For LaGaO3 (Imma), which strain along [001] under uniaxial stress brings the band gap to 3.14 eV, give or take 0.01 eV? We find out by running PBE in Quantum ESPRESSO. Only the settings -1.5, -0.75, 0, +0.75 and +1.5 % can actually be computed here.

At 0 %, the first result is 3.17 eV. This lies above the target. To see which way the value moves, we run at -0.75 % as well and get 3.20 eV. The last two runs, joined by a straight line, point to roughly +0.75 %. We take +0.75 %, the nearest option, which gives 3.14 eV. That is within the tolerance, so the search ends here after three runs.